# Screening crystals that contain zirconium for a target effective hole mass

In this protocol the effective hole mass of 9 crystals that contain zirconium is calculated one crystal after the other with PBE in Quantum ESPRESSO until one of them reaches 0.6 mₑ within 0.1 mₑ. All calculations start from crystal structures that had been relaxed beforehand with PBEsol. The starting point is the band gap of the candidates, taken from earlier calculations and given in the following table.

| candidate | structure | band gap (eV) |
|---|---|---|
| ZrSiO4 | I4_1/amd | 4.8 |
| ZrHfSn2O6 | Fm-3m | 1.8 |
| ZrSi2GeO8 | Cmm2 | 2.5 |
| ZrGeO4 | Cmmm | 1.5 |
| ZrHfPb2O6 | P4mm | 2.2 |
| ZrHfGeSnO8 | Pm | 2.1 |
| ZrSO | P2_13 | 2.5 |
| Zr3Si3N8 | R3 | 2.5 |
| BaZrS3 | Pnma | 1.0 |

For crystals that contain zirconium, earlier results indicate that a larger band gap mostly comes with a larger effective hole mass, so the next candidate is picked accordingly. The calculation for ZrSiO4, the first candidate, yields 2.4 mₑ. Because the last result is too high, we move to ZrHfPb2O6, whose band gap of 2.2 eV is smaller. The calculation yields 0.6 mₑ. Since the value falls inside the tolerance, the search ends here with this crystal as the one sought.